Calculations with PBEsol in VASP were made to find at which share of Ba replaced by Ca the lattice parameter c of Ba2PdO3 (Immm) would come to 12.92 Å, with a tolerance of 0.05 Å. Only the settings 0, 25, 50, 75 and 100 % were open to calculation.

The first run, at 50 %, gave 12.68 Å. As the result lay below the target and the direction was not yet known, a second run was made at 100 %. This gave 12.17 Å. By a linear estimate through the last two points, the target lay at about 26 %. At 25 %, the nearest setting that could be used, the result was 12.92 Å. The result was therefore close enough to the target of 12.92 Å, and no further runs were made.